We seek the share of Zn replaced by Cd that brings the bulk modulus of Zn5TeS4 (I-4m2) to 56 GPa. The tolerance is 1 GPa. Calculations use PET-OMat-S in UPET. Calculations are available only at 0, 40, 60 and 80 %.

We start at 80 %. This gives 51 GPa. The search began at an end of the available settings. That result falls short of the target. The next candidate is 60 %, on the only side left. It yields 53 GPa. The last two runs suggest, by a straight line, about 30 %. The closest setting we can use is 40 %. It yields 56 GPa. This value is close enough to 56 GPa. The search is complete after three runs.

The runs are summarized below in the order performed.

| share replaced (%) | bulk modulus (GPa) |
|---|---|
| 80 | 51 |
| 60 | 53 |
| 40 | 56 |